**Matching a required estimated Vickers hardness within a set of crystals of space group P3m1**

The aim is to identify, among 12 crystals of space group P3m1, a crystal whose estimated Vickers hardness is 6.9 GPa to within 0.2 GPa. Candidates are calculated one after another with PET-OMat-S using UPET. Earlier calculations give the following values of bulk modulus for the candidates.

```
candidate,bulk modulus (GPa)
Al5GaAs3N3,93
Al5GaAs3P3,72
Ga8P3N5,110
Al4GaBN6,200
GaBP2,102
Al2AsP,74
Al3AsPN,87
AlGa2As2P,66
Ga3AsPN,80
AlGa5As6,60
GaIn2As2P,54
GaBPN,148
```

The search draws on a tendency seen in earlier results for crystals of space group P3m1, where those with a higher bulk modulus mostly also have a higher estimated Vickers hardness.

The first calculation, for Ga8P3N5, yields 9.6 GPa.

As the result exceeds the target, the next candidate should have a lower bulk modulus. Ga3AsPN, with 80 GPa, yields 6.3 GPa.

On a straight line through the last two points, the target corresponds to a bulk modulus of approximately 85 GPa. The nearest remaining crystal, Al3AsPN (87 GPa), gives 5.7 GPa.

The result for Al3AsPN moved away from the target, contrary to the rule of thumb. The bulk modulus therefore does not determine the outcome alone. Since the result is below target, GaBP2 is chosen for its higher bulk modulus of 102 GPa. It gives 11.2 GPa.

The straight line through the two most recent results reaches the target at a bulk modulus of about 90 GPa. Al5GaAs3N3, whose bulk modulus of 93 GPa is nearest, yields 6.8 GPa.

This value lies within the tolerance, which identifies the crystal sought. The search stops after five runs.